Target for this search: a uniaxial stress of -1.64 GPa for TaVO5 (P2_1/m), within 0.10 GPa, set by choosing the strain along [100] under uniaxial stress. The runs are done with PET-OMat-S in UPET 0.3.1. At present, the calculations can be carried out at -1, -0.5, +0.5 and +1 % only.

Starting at -0.5 %, the calculation gives -0.77 GPa. So far the result is too high. It is known that more stretching needs more tensile stress. Following this, the search moves to -1 % and obtains -1.67 GPa. With this result inside the tolerance, no further runs are needed. An interpolation between the runs gives about -0.983 % for exactly -1.64 GPa.